## Finding the pressure at which SnSiO4 (C2) reaches a given density

At what pressure does the density of SnSiO4 (C2) reach 3.37 g/cm³, to within 0.03 g/cm³? We answer this with calculations using PBE in VASP 6.6.1. Only the settings 0, 1.5, 3 and 4.5 GPa are open to calculation, so the search proceeds over this list alone.

The first run, at 0 GPa, gives 3.10 g/cm³. At this stage the value is too low. It is known that pressure raises the density, and so the setting 3 GPa should bring the value closer to the target. The run gives 3.57 g/cm³.

Drawing a straight line through the last two results, we expect the target near 1.7 GPa. We therefore run at 1.5 GPa, the closest setting available, and obtain 3.36 g/cm³. This falls within the tolerance, and with it the search ends after three runs in all.